Among 8 crystals of space group Pmn2_1 that contain sulfur, we look for one with a band gap of 0.591 eV, within 0.020 eV. The band gap is calculated with PBE+D3(BJ) in VASP 6.6.1 for one candidate after another. Earlier calculations have already provided the volume per atom for all candidates. They are collected in the following table.

| candidate | volume per atom (Å³) |
|---|---|
| Mo2TeS3 | 19.0 |
| WMoTe2SeS | 21.4 |
| CuSbS2 | 20.2 |
| Sb2SeSI2 | 29.8 |
| TaIrS4 | 18.6 |
| In4Se3S | 28.8 |
| WS2 | 17.8 |
| VReTeS3 | 18.3 |

Earlier results for crystals of space group Pmn2_1 that contain sulfur show that those with a larger volume per atom mostly have a larger band gap. We use this to guide the choice. Starting with WS2, we obtain 0.000 eV. Since we are below the target, we choose a crystal with a larger volume per atom. WMoTe2SeS, at 21.4 Å³, gives 0.595 eV. This is the crystal we were looking for, and the search ends here after two runs.